# Which of the crystals of space group Pmma has the wanted band gap

Among 8 crystals of space group Pmma, I looked for one with a band gap of 1.80 eV, within 0.05 eV. I calculated the band gap with HSE06@PBE in GPAW, one candidate at a time. The geometries were relaxed with rev-vdW-DF2 in a separate step before I ran these calculations.

I already had the mean atomic mass of each candidate. The list follows.

<table>
<tr><th>candidate</th><th>mean atomic mass (u)</th></tr>
<tr><td>WBr2O2</td><td>75.1</td></tr>
<tr><td>AlBN2</td><td>16.5</td></tr>
<tr><td>WMoS4</td><td>68.0</td></tr>
<tr><td>GaAlN2</td><td>31.2</td></tr>
<tr><td>WMoTe4</td><td>131.7</td></tr>
<tr><td>WMoSe4</td><td>99.3</td></tr>
<tr><td>InAlN2</td><td>42.5</td></tr>
<tr><td>InBN2</td><td>38.4</td></tr>
</table>

Earlier results show that, among crystals of space group Pmma, a higher mean atomic mass mostly goes with a smaller band gap. This guided which candidate I tried next.

The search began with AlBN2, which gave a band gap of 3.50 eV.

That is too high, so I moved to a crystal with a higher mean atomic mass: WMoSe4, at 99.3 u. It gave 1.34 eV.

From a linear estimate through the last two results, the target lies near a mean atomic mass of 81.7 u. The closest remaining candidate is WBr2O2, at 75.1 u. It gave 1.82 eV.

The value is close enough to 1.80 eV, so this crystal is the one I wanted, found after three runs.